### Si9Ge (Cm): pressure required for a specified band gap

Calculations with LDA in CP2K are used to find the pressure at which Si9Ge (Cm) has a band gap of 0.50 eV, within 0.01 eV. A prior relaxation with PBEsol provided the crystal structures for these calculations. Runs are available only at the following settings: 0, 1.5, 3 and 6 GPa.

The initial run is made at 6 GPa and gives 0.44 eV. Only settings on one side of the first run remain, since that run sat at the end of the range and fell below the target. Running 1.5 GPa gives 0.52 eV. From the last two runs, a linear estimate places the target at about 2.6 GPa. At 3 GPa, the nearest setting available, the result is 0.50 eV. This value is close enough to the target, and the search stops here.